It is to be determined at which biaxial strain in the (001) plane the density of AlGaIn2O6 (Cm) is 5.580 g/cm³, with a tolerance of 0.010 g/cm³. PBE calculations in the unnamed plane-wave code are used for this. Runs are possible at 0, +1, +2 and +3 % and at no other settings.

A first run was made at 0 %, giving 5.736 g/cm³.
The result so far is too high. Given that stretching a crystal usually lowers its density, the appropriate next setting is +1 %, and the value obtained with it is 5.654 g/cm³.
Drawing a straight line through the last two results gives about +1.9 % for the target. At +2 %, the nearest setting available, 5.584 g/cm³ was found.
This agrees with the target of 5.580 g/cm³ within the tolerance. The search is therefore completed, after three runs.